## Determining the pressure that yields a target mean nearest-neighbour distance in Cd3Cu3P4 (P-42m)

This section seeks the pressure for which Cd3Cu3P4 (P-42m) attains a mean nearest-neighbour distance of 2.426 Å, allowing a deviation of 0.003 Å. The mean nearest-neighbour distance is calculated with PBE using VASP 6.6.1. Runs were possible at 0, 2, 4, 6 and 8 GPa only, and the discussion below is confined to these settings.

Beginning at 0 GPa, the first run returns 2.463 Å.

At 4 GPa, the calculation gives 2.426 Å. This setting was selected because the preceding value was too high and because pressure usually brings the atoms closer together.

With this result, the target of 2.426 Å is met within the tolerance, and the search concludes after two runs.